### The pressure required for a chosen density in TaNbP2 (P-6m2)

The task is to find the pressure that puts the density of TaNbP2 (P-6m2) at 8.75 g/cm³, with a tolerance of 0.03 g/cm³. We calculate with PBE+rVV10L, using VASP 6.6.1. The available settings are 0, 4, 8 and 16 GPa. There are no runs at any other setting.

Starting point: 16 GPa, which gives 9.40 g/cm³. Current value: too high. The physics says that pressure raises the density, so the next setting is 8 GPa, and it yields 9.09 g/cm³. A straight line through the last two runs reaches the target at about -0.8 GPa. The nearest available setting is 0 GPa, which gives 8.75 g/cm³. At 0 GPa the result is 8.75 g/cm³, within the tolerance. Done after three runs.